### Selection of a crystal with a specified maximum zone-centre phonon frequency without LO shift from crystals of space group P-6m2

The question addressed was which of 12 crystals of space group P-6m2 attains a maximum zone-centre phonon frequency without LO shift of 376 cm⁻¹, within 8 cm⁻¹. The maximum zone-centre phonon frequency without LO shift was calculated successively for single candidates, using rVV10 with VASP 6.6.1. Known values of the mean atomic mass for the candidates are listed as follows.

| candidate | mean atomic mass (u) |
|---|---|
| NbSbSe4 | 88 |
| NbWS4 | 67 |
| NbWSe4 | 99 |
| PtMoTe4 | 134 |
| TaWS4 | 82 |
| TiMo3Te8 | 113 |
| WTeS | 114 |
| NbWTe4 | 131 |
| TaSbS4 | 72 |
| PtMoS4 | 70 |
| GaBP2 | 36 |
| TiMo3S8 | 49 |

Among crystals of space group P-6m2, a higher mean atomic mass has mostly been found together with a lower maximum zone-centre phonon frequency without LO shift in earlier results. The choice of the next candidate is guided by this.

The first candidate was NbWTe4, for which a maximum zone-centre phonon frequency without LO shift of 242 cm⁻¹ was obtained.

The value falls short of the target. Accordingly, NbSbSe4, whose mean atomic mass is lower at 88 u, was calculated next and yielded 247 cm⁻¹.

A result below the target was obtained, so TiMo3S8 was selected, having a lower mean atomic mass of 49 u. The calculation gave 437 cm⁻¹.

Drawing a straight line through the previous two results pointed to a mean atomic mass of about 62 u. Among those left, NbWS4 (67 u) was closest. Its result was 398 cm⁻¹.

A result above the target was obtained, so TaSbS4 was selected, having a higher mean atomic mass of 72 u. The calculation gave 371 cm⁻¹.

This crystal is therefore the one that was sought, and the search is ended.